Which of 11 crystals that contain oxygen has a volume per atom of 16.7 Å³, within 0.3 Å³? We calculate the volume per atom one candidate at a time with rigid-ion Morse in LAMMPS 22 Jul 2025. The table below lists the mean atomic mass of each candidate, which is already known.

| candidate | structure | mean atomic mass (u) |
|---|---|---|
| TiSiO4 | I4_1md | 23 |
| Mg3Zn5O8 | Amm2 | 33 |
| SiGe3O8 | P3m1 | 31 |
| ZrSi2GeO8 | C2/m | 29 |
| BaSc2TiO6 | Imm2 | 37 |
| SrZrAl2O6 | Imm2 | 33 |
| Mg2Zn5O7 | R3m | 35 |
| Ba4ZrSnO8 | C2/m | 63 |
| Zr2TiSnO8 | I-42m | 40 |
| ZrTiO4 | P-42_1m | 34 |
| SiO2 | rutile | 20 |

In earlier results for crystals that contain oxygen, the ones whose mean atomic mass is higher mostly have a volume per atom that is larger, so the mean atomic mass is a useful guide here.

1. Our first calculation is for TiSiO4 and gives 9.4 Å³.
2. Below the target. Zr2TiSnO8 has a higher mean atomic mass, 40 u, and gives 11.1 Å³.
3. Too low a value calls for a higher mean atomic mass. The candidate Ba4ZrSnO8, with 63 u, is calculated next and gives 16.7 Å³.

This is the crystal we were looking for, so the search stops here.